**Selecting from crystals that contain zinc by mean nearest-neighbour distance**

We searched 14 crystals that contain zinc for one with a mean nearest-neighbour distance of 2.352 Å, to within 0.030 Å. Candidates were calculated one after the other with r2SCAN in VASP. We list below the mean atomic mass of all candidates, which is known beforehand.

| candidate | structure | mean atomic mass (u) |
|---|---|---|
| Zn2GaAgS4 | Aem2 | 54.57 |
| ZnHg5Te3Se3 | Cm | 140.67 |
| ZnIn2Se4 | Aem2 | 87.27 |
| Mg2ZnTe3 | P-3m1 | 82.80 |
| Zn5Se2S3 | Cm | 58.10 |
| MgZnCd2O4 | Pm | 47.31 |
| Zn5CdW2N8 | P1 | 57.44 |
| ZnAlPS | R3m | 38.85 |
| Zn3SeS2 | P3m1 | 56.54 |
| Zn6Te5S | C2 | 88.53 |
| ZnAl2Se4 | spinel | 62.18 |
| Zn2CdHg3Se6 | P3m1 | 109.90 |
| Mg2ZnSnO4 | P4/mmm | 37.09 |
| ZnIn2GeO6 | P4/mmm | 46.36 |

Among crystals that contain zinc, a higher mean atomic mass mostly goes with a larger mean nearest-neighbour distance, according to earlier results. This guides which candidate to try next.

1. For the first candidate, ZnAlPS, the calculation yields a mean nearest-neighbour distance of 2.317 Å.
2. Too low a value calls for a higher mean atomic mass. The next candidate is ZnIn2GeO6, at 46.36 u, and it gives 2.000 Å.
3. The result for ZnIn2GeO6 moved away from the target, against the rule of thumb, so the mean atomic mass is not all that matters here. The search continues nonetheless. Since the result is too low, we moved to a higher mean atomic mass and calculated Mg2ZnTe3 (82.80 u), obtaining 2.923 Å.
4. Fitting a straight line to the last two results gives a mean atomic mass of about 60.26 u for the target. The next candidate is ZnAl2Se4 (62.18 u), the nearest one remaining, which gives 2.485 Å.
5. A straight line through the last two results puts the target at a mean atomic mass of about 55.92 u. Of the candidates left, Zn3SeS2 comes nearest (56.54 u), and it gives 2.349 Å.

This crystal satisfies the target of 2.352 Å, which ends the search.